## Volume per atom of BeO (P4_2/mnm) as a function of biaxial strain in the (100) plane

The aim of this series of runs is to find the biaxial strain in the (100) plane at which the volume per atom of BeO (P4_2/mnm) reaches 7.356 Å³, within 0.010 Å³. Each run is an SCAN calculation in VASP 6.6.1. Calculations in this data set can be run only at 0, +1, +2 and +3 %, and no intermediate settings are available.

The initial run is made at 0 % and gives 7.076 Å³. The value so far was too low, and since stretching a crystal usually gives it more volume, the search moved to +2 %, which gave 7.261 Å³. A straight line through the last two runs reaches the target at about +3.0 %. The nearest available setting is +3 %, and the run there gives 7.353 Å³. That result lies close enough to the target of 7.356 Å³, and no further runs were needed.